## The volume per atom of GaSb (zinc blende) as a function of strain along [001] under uniaxial stress

For GaSb (zinc blende), the strain along [001] under uniaxial stress is sought at which the volume per atom comes to 27.61 Å³, with a tolerance of 0.01 Å³. Each run uses LDA as implemented in VASP 6.6.1. The available runs are restricted to the settings -2.4, -1.6, -0.8 and 0 %.

At 0 %, the first run yields 27.77 Å³. It is known that stretching a crystal usually gives it more volume. With the present value too high, the appropriate next setting is -1.6 %, and it gives 27.61 Å³. This lies within the tolerance, and the search is complete after two runs.